## Tuning the mean nearest-neighbour distance of TaAgN2 (R-3m) by biaxial strain in the (11-20) plane

The aim is to find the biaxial strain in the (11-20) plane that brings the mean nearest-neighbour distance of TaAgN2 (R-3m) to 2.095 Å, within 0.001 Å. Each run is a PBE calculation in VASP. For reference, the available settings are -0.5, 0, +0.5 and +1 %, and no others.

A first run is made at 0 %. The result is 2.107 Å. It is known that stretching a crystal usually moves its atoms apart. With the current value too high, the next setting to try is -0.5 %, which yields 2.095 Å. The value is now close enough to 2.095 Å, and the search ends after two runs.